Finding the biaxial strain in the (001) plane that gives Na4BrCl3 (Pm-3m) a chosen minimum direct gap

For Na4BrCl3 (Pm-3m), which biaxial strain in the (001) plane gives a minimum direct gap of 5.60 eV, within 0.01 eV? We answer this with calculations in VASP 6.6.1, using r2SCAN+D3(BJ). Calculations can be run only at the following settings: 0, +1.5, +3 and +4.5 %.

We begin at 0 %, which gives 5.80 eV. With the first setting already at the limit of the range and its result too high, every remaining candidate lies on one side. Next in line is +1.5 %, with a result of 5.70 eV. Drawing a straight line through the last two results, we expect the target at about +3.0 %. The nearest setting we can use is +3 %. It gives 5.60 eV. Since this is close enough to 5.60 eV, the search ends at this point.